For SnSeS (Imma), the thickness of a film with (110) faces required for a band gap of 0.562 eV within 0.020 eV is located by successive PBE runs in the unnamed code. Calculations are available only at the following settings: 5.4, 8.1, 10.8 and 13.5 Å.

The first setting, 5.4 Å, yields 0.909 eV. With the first result, obtained at the end of the range, exceeding the target, the remaining candidates all lie on one side. 8.1 Å follows and yields 0.672 eV. The change was in the right direction but insufficient. Continuing to 10.8 Å gives 0.558 eV. As this is within tolerance of the target value, no further runs are needed.